Selecting among crystals of space group P-3m1 by Young's modulus

We screened 10 crystals of space group P-3m1 for a Young's modulus of 43.9 GPa, within 7.0 GPa, by calculating one candidate at a time with SevenNet-0 in SevenNet. Earlier calculations had provided the volume per atom for every candidate, as summarised in the following table.

| candidate | volume per atom (Å³) |
|---|---|
| ScGaAu2Se4 | 26.22 |
| Al3CoRh2 | 13.02 |
| CuAu5Sn6 | 23.06 |
| BaGa3Sn2 | 26.90 |
| NiPdSn2 | 19.26 |
| Sr2GeTe3 | 33.98 |
| HfMoN2 | 10.87 |
| Nb2VCN2 | 10.51 |
| NbCr2C3 | 9.44 |
| Sc3C2I | 16.72 |

Previous results on crystals of space group P-3m1 showed the volume per atom and the Young's modulus mostly moving in opposite directions, those with a larger volume per atom having a lower Young's modulus. This guided the search.

The first candidate was CuAu5Sn6, with a calculated Young's modulus of 27.6 GPa. Since the value fell short of the target, the next candidate was chosen with a smaller volume per atom. The calculation for NiPdSn2 (19.26 Å³) yielded 49.5 GPa. This value fell within the tolerance, so the crystal was accepted and the search was concluded.